Search over pressure for a target density in NaInSe2 (R-3m)

We search for the pressure at which the density of NaInSe2 (R-3m) reaches 5.8 g/cm³ within 0.1 g/cm³, computing each run with LDA in SIESTA 5.4.2. We restrict the calculations to the settings 0, 1, 2 and 4 GPa, since the setup admits no others.

The first run, at 0 GPa, gives 5.3 g/cm³. The current value is too low. Since pressure raises the density, the search moves to 1 GPa, which gives 5.4 g/cm³. The last two runs define a line that meets the target at roughly 5.0 GPa. We take the nearest setting, 4 GPa, and get 5.7 g/cm³. That meets the tolerance, so no further run is needed.